The target is a band gap of 5.73 eV ± 0.10 eV for LiGaO2 (R-3m). The required share of Ga replaced by Al is found from HSE06@PBE runs in GPAW 26.7.0. The underlying crystal structures were obtained by relaxation with PBEsol. The accessible settings are restricted to 0, 33.3, 66.7 and 100 %.

A first calculation at 33.3 % yields 6.28 eV. This is too high, and one run does not show the direction, so a second run follows at 66.7 %. It gives 7.04 eV. From a straight line through the last two points, the target lies near 9 %. The run at 0 %, closest to it, yields 5.73 eV. This is within tolerance, and the search ends.